Calculations with LDA, performed in VASP 6.6.1, are used to determine the pressure at which the lattice parameter a of Al3BN4 (P3m1) equals 2.9481 Å to within 0.0010 Å. Within this study, a crystal can be evaluated at 0, 2, 4 and 6 GPa only.

The initial setting is 4 GPa. This gives 2.9567 Å. The result up to this point is too high. Given that pressure usually shortens the lattice parameters, the setting 6 GPa is examined next. It gives 2.9484 Å. The target of 2.9481 Å is thereby met within the tolerance, and the search stops here.